Here the question was which of 15 crystals that contain bismuth reaches a volume per atom of 13.6 Å³, to within 0.8 Å³. The candidates were done one after another with MACE-MPA-0 in MACE 0.3.16.

What we did know from the start is the mean atomic mass of each crystal:

| candidate | structure | mean atomic mass (u) |
|---|---|---|
| NaZr2BiO6 | R3 | 51.0 |
| Zr5Bi3P | P6_3/mcm | 123.8 |
| InBi | CsCl type | 161.9 |
| BiSb3Te4Se2 | Cm | 124.3 |
| Sc3BiO6 | R3 | 44.0 |
| Al12BiSb4AsP6 | Cm | 53.4 |
| HgBi2O6 | P4_2/mnm | 79.4 |
| NiBi | rock salt | 133.8 |
| ScBiO3 | Pmm2 | 60.4 |
| LaBi3 | Cu3Au type | 191.5 |
| TaPb2BiO6 | I4/m | 90.0 |
| In3Au8Bi | P-6m2 | 177.4 |
| CsNa2Bi | Heusler | 97.0 |
| Pd4Bi3Sb | P-6m2 | 146.8 |
| SrBiAsO6 | P312 | 51.9 |

A helpful pattern from earlier work on crystals that contain bismuth is that those with a higher mean atomic mass mostly have a larger volume per atom. We can use that to decide which candidate to try.

The first candidate is InBi, and its volume per atom comes out at 29.4 Å³.

Too high, so the next choice is a crystal whose mean atomic mass is lower. That is ScBiO3, at 60.4 u, and it comes out at 15.7 Å³.

Drawing a straight line through the last two points, the target should lie near a mean atomic mass of 44.8 u. The closest remaining candidate is Sc3BiO6 at 44.0 u, which gives 13.1 Å³.

This is close enough to the target of 13.6 Å³, so the search ends here, after three runs.